Which of 13 crystals that contain sulfur has a minimum direct gap of 1.977 eV, within 0.060 eV? To answer this, the minimum direct gap is computed with HSE06, using the unnamed code, for one candidate at a time. The atomic positions and cell shapes were optimized in advance with another method, PBE. The following table gives the known mean atomic mass of every candidate.

| candidate | structure | mean atomic mass (u) |
|---|---|---|
| GaCd2CuS4 | I-42m | 61 |
| Pb2SeS | R-3m | 131 |
| Zn6Te3SeS2 | P31m | 77 |
| Nb2S5 | C2 | 49 |
| ScAgSO | I-4m2 | 50 |
| Zr2HfTiS8 | P-4m2 | 55 |
| SnSO5 | Pnma | 33 |
| Pb4Te2SeS | P2/m | 149 |
| HfPtSe2S2 | Imm2 | 99 |
| LuAgSO | I-4m2 | 83 |
| TiSO5 | Pnma | 23 |
| In4CdAs4S | R3m | 90 |
| Pb6Te2SeS3 | C2/m | 139 |

The choice is guided by earlier results for crystals that contain sulfur, in which a higher mean atomic mass was mostly accompanied by a smaller minimum direct gap. The calculation for Nb2S5, the first candidate, gives 1.419 eV. Since the result is below the target, a crystal with a lower mean atomic mass is chosen next. This is TiSO5, whose mean atomic mass is 23 u, and its result is 3.632 eV. The result lies above the target, so the search turns to SnSO5, whose mean atomic mass of 33 u is higher. Its calculated value is 2.022 eV. This crystal meets the target of 1.977 eV within the tolerance, and the search ends after three runs.